Finding the pressure that gives TaNb4CN4 (Amm2) a chosen lattice parameter c

Here the task is to find the pressure that brings the lattice parameter c of TaNb4CN4 (Amm2) to 25.8263 Å, with a tolerance of 0.0200 Å. The runs are done with PET-OMat-S in UPET 0.3.1. The runs I have available cover 0, 4, 8 and 12 GPa and nothing in between.

To start, I take 0 GPa and get 25.8941 Å.

The value so far is too high. Since pressure usually shortens the lattice parameters, I move to 4 GPa, which gives 25.7761 Å.

I cannot reach 25.8263 Å with the settings available. The neighbours 0 GPa and 4 GPa bracket it without either being within the tolerance. My best choice is 4 GPa, with 25.7761 Å, and a straight line between the two results suggests about 2.3 GPa.